We're looking among 9 crystals that contain bismuth for one with a band gap of 1.63 eV, give or take 0.09 eV. Each candidate is calculated with MVS in VASP, one after the other. One thing to keep in mind: the structures were relaxed beforehand with a different method, r2SCAN.

The table gives the mean atomic mass for each candidate, which we have already.

| candidate | structure | mean atomic mass (u) |
|---|---|---|
| Bi7Sb | R3m | 198.08 |
| ZnBiAsSe | R3m | 107.06 |
| SrBi2O6 | P-31m | 66.84 |
| AlBiO3 | R3c | 56.79 |
| BiSb7 | R3m | 132.66 |
| Bi4TeSO4 | Cmmm | 105.96 |
| Pb4Bi2O | I4/mmm | 180.39 |
| BiSb | R3m | 165.37 |
| GaAg2BiS4 | I-42m | 77.84 |

For crystals that contain bismuth, the mean atomic mass and the band gap have mostly moved in opposite directions in earlier results: a higher mean atomic mass, a smaller band gap. That tells us where to look next. The first candidate is ZnBiAsSe, which gives 0.62 eV. Since that's too low, we look for a lower mean atomic mass. For SrBi2O6 the mean atomic mass is 66.84 u, and the result is 2.31 eV. A linear estimate from the last two results points to a mean atomic mass of roughly 83.02 u. So we take GaAg2BiS4, whose mean atomic mass is 77.84 u, and get 1.05 eV. Think of it as an interval on the number line, from 66.84 u to 77.84 u. That's where the mean atomic mass ought to be, given the results and the rule behind the search. Every untried candidate lies outside it. The nearest point we actually reached is GaAg2BiS4, at 1.05 eV, so the search ends there.